## Dependence of the lattice parameter c of Ta3W2C5 (R-3m) on the pressure and choice of a working point

The aim of this experiment is to find the pressure at which Ta3W2C5 (R-3m) has a lattice parameter c of 38.1977 Å, with a tolerance of 0.0100 Å. The runs use r2SCAN in VASP 6.6.1. Calculations are available only at the following settings: 0, 2, 4 and 6 GPa.

The first run, at 0 GPa, gives 38.3715 Å.

So far the result is too high. It is known that pressure usually shortens the lattice parameters. The search therefore continues with 2 GPa, and the calculation returns 38.2977 Å.

Assuming a straight-line dependence through the last two runs, the target would be met at about 4.7 GPa. At 4 GPa, the nearest available setting, the result is 38.2280 Å.

The last step went the right way but not far enough, so the next run is at 6 GPa, further on. It gives 38.1601 Å.

No available setting meets the target. The neighbouring settings 4 GPa and 6 GPa give results on either side of 38.1977 Å, yet both fall outside the tolerance. Of the two, 4 GPa comes closest at 38.2280 Å, and linear interpolation places the target at about 4.9 GPa.